## The share of Sn replaced by Pt that brings SnS2 (CdI2 type) to a chosen band gap

At what share of Sn replaced by Pt does the band gap of SnS2 (CdI2 type) reach 1.33 eV, within 0.04 eV? Calculations with r2SCAN+D3(BJ)-ATM+SOC in the unnamed plane-wave code answer the question. The calculations could be run only at 0, 25, 50, 75 and 100 %.

A first run at 0 % returns 1.82 eV.

Starting at one end of the range gave a value above the target. The search can now only go in one direction. It continues with 50 %. The result there is 1.34 eV. This meets the target closely enough, and the search ends.